This search looks for the biaxial strain in the (0001) plane that brings the mean nearest-neighbour distance of Co5Cu (P-3m1) to 2.4749 Å. A deviation of up to 0.0010 Å is accepted. All runs use MACE-MPA-0 in MACE 0.3.16. Calculations could be carried out at -1.6, -0.8, 0, +0.8 and +1.6 % and at no other settings.

A first calculation at -0.8 % returns 2.4661 Å. The result so far is too low. It is known that stretching a crystal usually moves its atoms apart. The next run therefore uses +0.8 %. It gives 2.4747 Å. This is close enough to the target value of 2.4749 Å. The search therefore ends.